Runs with PBEsol in Quantum ESPRESSO 7.5 are used to pin down the biaxial strain in the (0001) plane at which the phonon-limited hole mobility at 300 K of AlN (wurtzite) equals 77 cm²/(V s), to within 2 cm²/(V s). Mobilities combine HSE06 bands (VASP) with GGA electron–phonon couplings (Quantum ESPRESSO). The set-up allows -1, -0.5, 0, +0.5 and +1 % only, so any answer has to come from one of these.

A first calculation at +0.5 % comes out at 73 cm²/(V s). As the value is too low and a single run gives no direction, the next run is at -0.5 %. It comes out at 62 cm²/(V s). Drawing a straight line through the last two points puts the target near +0.86 %. We run the nearest available setting, +1 %, and get 78 cm²/(V s). This meets the target of 77 cm²/(V s) to within the tolerance, and the search ends.